Finding the biaxial strain in the (001) plane that gives WMoSe2S2 (Pm) a wanted effective hole mass

At which biaxial strain in the (001) plane does the effective hole mass of WMoSe2S2 (Pm) reach 0.898 mₑ, within 0.010 mₑ? This is answered with vdW-DF-cx calculations in SIESTA. These values rest on structures relaxed earlier with PBE+D3(BJ). The available settings are -1.5, 0, +1.5 and +3 %. Runs at other values are not possible.

We start at 0 % and obtain 0.776 mₑ. The value is below the target. With a single point the direction is not yet known, so we try +3 % next and get 0.624 mₑ. A linear estimate through the two latest runs points to about -2.4 %. Taking the nearest setting, -1.5 %, we obtain 0.895 mₑ. Since this lies within the tolerance, the setting is accepted and the search ends.

All runs from this search are collected below in the order they were carried out.

\begin{tabular}{lr}
\hline
strain (\%) & hole mass (mₑ) \\
\hline
0 & 0.776 \\
3 & 0.624 \\
-1.5 & 0.895 \\
\hline
\end{tabular}